Screening crystals of space group I-4m2 for a target band gap

This search covers 13 crystals of space group I-4m2. It seeks a band gap of 3.21 eV (tolerance 0.10 eV) and calculates it with optB88-vdW in CP2K for one candidate at a time.

Earlier calculations give the following mean nearest-neighbour distance for the candidates.

| candidate | mean nearest-neighbour distance (Å) |
|---|---|
| In3As2P | 2.648 |
| Ga2In3As5 | 2.605 |
| Al2GaP3 | 2.380 |
| Al2GaAs3 | 2.485 |
| Hf2TiSiO8 | 1.785 |
| LiIn2BiS2 | 2.579 |
| Si5C | 2.179 |
| AlIn2Sb2P | 2.669 |
| AlGa4P5 | 2.387 |
| Al2GaN3 | 1.914 |
| LiIn2BiSe2 | 2.676 |
| KNbCl6 | 2.509 |
| AlGa4N5 | 1.953 |

The choice is guided by earlier results for crystals of space group I-4m2: where the mean nearest-neighbour distance is larger, the band gap is mostly smaller. First: Al2GaP3, with a band gap of 1.78 eV. Below the target. A smaller mean nearest-neighbour distance is tried with AlGa4N5 (1.953 Å), which gives 1.85 eV. Too low, so next is Hf2TiSiO8, with its smaller mean nearest-neighbour distance (1.785 Å). It comes out at 3.60 eV. On a straight line through the last two points, the target lies near a mean nearest-neighbour distance of 1.822 Å. Al2GaN3 (1.914 Å) is nearest and yields 3.14 eV. The match to 3.21 eV identifies this crystal as the one sought. Four runs were made in all.